Screening crystals of four elements for a target effective hole mass

I search 9 crystals of four elements for an effective hole mass of 0.4 mₑ, within 0.1 mₑ. Each candidate gets its own PBE+D4 calculation in VASP 6.6.1. The geometries are those relaxed with PBEsol, a separate step with another method.

From earlier calculations, the candidates have the following values of minimum direct gap.

```
candidate          minimum direct gap (eV)
MgZnAl4O8 (F-43m)                    4.509
MgZnCd2O4 (Pm)                       0.587
AlIn5AsP5 (P3m1)                     0.538
MgAl4HgO8 (F-43m)                    2.498
Cu2HIO (Pnma)                        0.649
LaAl2BiO6 (R32)                      2.887
LaIn2BiO6 (R32)                      2.103
Ag2HIO (Pnma)                        1.486
MgAlInO4 (R3m)                       2.892
```

The choice follows a trend from earlier results for crystals of four elements: a larger minimum direct gap mostly comes with a larger effective hole mass.

First comes Ag2HIO. Its effective hole mass is 1.5 mₑ.

That is too high, so I take a crystal with a smaller minimum direct gap next: AlIn5AsP5, whose minimum direct gap is 0.538 eV. It gives 0.2 mₑ.

The linear estimate from the last two results points to a minimum direct gap of about 0.684 eV. Cu2HIO is nearest among those left, with 0.649 eV, and comes out at 1.3 mₑ.

Since the result lies above the target, I pick MgZnCd2O4, whose minimum direct gap is smaller at 0.587 eV. It gives 0.4 mₑ.

This lies within the tolerance, so the search ends with this crystal after four runs.